Finding the biaxial strain in the (001) plane that gives WSnO5 (Pm) a chosen minimum direct gap

To find the biaxial strain in the (001) plane at which WSnO5 (Pm) has a minimum direct gap of 2.431 eV within 0.020 eV, runs at several settings are calculated with HSE06 in the unnamed code. Structural relaxation was done beforehand with PBEsol, a different method from that of the calculations themselves. Calculations are available only at -1.6, -0.8, 0, +0.8 and +1.6 %.

The calculation at 0 %, the first in the series, gives 2.368 eV.

This is below the target. One run does not show which way to go, so a second run is made at -0.8 %. It gives 2.439 eV. Since the value is now within the tolerance, no further runs are needed. The search took two runs in all.